The aim is to identify which of 16 crystals that contain tellurium has a maximum zone-centre phonon frequency without LO shift of 314 cm⁻¹ within 10 cm⁻¹. Candidates are calculated one after another with PET-MAD-S 1.6+D3(BJ) in UPET.

The candidates are listed below together with their mean atomic mass, which is known beforehand.

\begin{tabular}{lrr}
\hline
candidate & structure & mean atomic mass (u) \\
\hline
In3TeSeS & Cm & 97 \\
Sb2Te2Se & Cm & 116 \\
Bi3SbTe3Se3 & Pm & 137 \\
NaGaTeS & R3m & 63 \\
Zn3Te2S & I-4m2 & 81 \\
Zn2Cd3Te3S2 & R3m & 91 \\
SbAsTe2S & R3m & 97 \\
GaAgTeS & R3m & 84 \\
Sb4Te3S3 & Cm & 97 \\
GaIn3Te4 & Pm & 116 \\
Cd2HgTe2S & Imm2 & 119 \\
Zn6Te5S & Cm & 89 \\
Mg3Te2S & I-4m2 & 60 \\
Zn5TeSeS3 & Imm2 & 63 \\
Bi2Sb2Te5Se & Cm & 138 \\
Zn2BeHg3Te6 & Cm & 126 \\
\hline
\end{tabular}

For crystals that contain tellurium, it is known from earlier results that a higher mean atomic mass is mostly accompanied by a lower maximum zone-centre phonon frequency without LO shift. This trend is used to select the next candidate. The calculation of In3TeSeS is carried out first and gives 297 cm⁻¹. The last result falls short of the target. A candidate with a lower mean atomic mass is therefore calculated: Zn2Cd3Te3S2 (91 u), which yields 314 cm⁻¹. This crystal is therefore accepted as the one looked for, and the search is concluded.